Candidates among crystals that contain indium for a required band gap

Among 17 crystals that contain indium, a crystal with a band gap of 2.88 eV (tolerance 0.08 eV) is sought. Candidates are calculated one after the other with LAK using VASP. The calculations were performed on structures previously relaxed at the PBEsol level.

The mean atomic mass of each candidate is already known and is listed below.

```
candidate,mean atomic mass (u)
Al2InN3 (Cc),35
AlIn2Sb3 (Imm2),104
GaInSbAs (P3m1),95
Ga2In3AsN4 (Imm2),61
InAlSb2 (Pmn2_1),96
Ga2InB2P5 (I-4m2),43
Sc2AlIn2N5 (R3m),42
AlGa2In3N6 (Cm),50
YGa2InN4 (R3m),50
BaIn2AgPd (I4mm),116
Ga2In3As3P2 (Imm2),77
Al3InAs2P2 (I2_12_12_1),51
Ga4InP5 (R3m),55
AlIn4Sb5 (Cm),110
Sc2InN3 (C2/m),41
In8AsN7 (Fmm2),68
Ga2In2Te3Se (Fmm2),104
```

The choice is guided by earlier results for crystals that contain indium, in which the band gap is mostly smaller where the mean atomic mass is higher.

1. For AlGa2In3N6, the first candidate, a band gap of 1.42 eV is calculated.
2. As the value lies below the target, Sc2InN3 is selected, having a lower mean atomic mass of 41 u. It gives 1.61 eV.
3. The value falls short of the target. Next, Al2InN3 is chosen for its lower mean atomic mass (35 u), and 2.90 eV is obtained.

This crystal is accordingly taken as the one that was looked for, and no further crystals are examined.